Calculations with PBE, run in Quantum ESPRESSO 7.5, are used to find the thickness of a film with (001) faces at which YN (rock salt) has a band gap of 0.279 eV to within 0.020 eV. Calculations are restricted to 4.9, 7.4, 9.8 and 12.3 Å, with no values in between.

First run: 0.358 eV at 7.4 Å.
The value is too high. With only one run the direction is unknown, so a second run follows at 4.9 Å, giving 0.653 eV.
That moved away from the target. Going the other way, to 12.3 Å, gives 0.234 eV.
The target lies between the results at 7.4 Å and 12.3 Å, so the next run is at 9.8 Å, between them. It gives 0.282 eV.
The run at 9.8 Å gives 0.282 eV, which meets the target of 0.279 eV.